Which of 9 crystals that contain fluorine has a band gap of 2.276 eV, to within 0.300 eV? Candidates are calculated one after another with PBE0 in VASP 6.6.1. The calculations start from structures that had already been relaxed at the PBEsol level. The table below gives the known mean atomic mass for every candidate.

```
candidate         mean atomic mass (u)
YF3 (ReO3 type)                  36.48
BaCuTeF (P4/nmm)                 86.87
K9Te3HF2 (P-3m1)                 51.58
Rb2MnF6 (Fm-3m)                  37.76
BaAuTeF (P4/nmm)                120.22
FeF2 (P4_2/mnm)                  31.28
BaAgTeF (P4/nmm)                 97.95
BaF2 (fluorite)                  58.44
Cs2NaCoF6 (R-3m)                 46.17
```

The search is guided by earlier results for crystals that contain fluorine: in these, a higher mean atomic mass is mostly accompanied by a smaller band gap. The first candidate is FeF2, whose band gap comes out as 4.491 eV. That is too high, so the next candidate has a higher mean atomic mass: BaF2, at 58.44 u. It gives 9.672 eV. With BaF2, the value departs from the target rather than approaching it, so the mean atomic mass cannot be the sole guide. The search is continued. With the value too high, BaAuTeF is chosen next for its higher mean atomic mass of 120.22 u. The calculation returns 2.183 eV. This lies within the tolerance around the target of 2.276 eV, so this crystal is the one sought. The search required three runs.